What strain along [1-100] under uniaxial stress gives Ru (hcp) the Fermi velocity we want?

The question here is which strain along [1-100] under uniaxial stress brings the Fermi velocity of Ru (hcp) to 8.29 ×10⁵ m/s, within 0.02 ×10⁵ m/s. We answer it with HISS calculations in the unnamed plane-wave code. Results can be obtained for 0, +1.2, +2.4 and +3.6 % and nothing in between.

The first run, at 0 %, gives 8.50 ×10⁵ m/s. The opening run sat at one end of the range of settings, and its value was too high. With only one direction left to explore, we move to +2.4 %, which produces 8.28 ×10⁵ m/s. This is close enough to the target of 8.29 ×10⁵ m/s, and the search stops.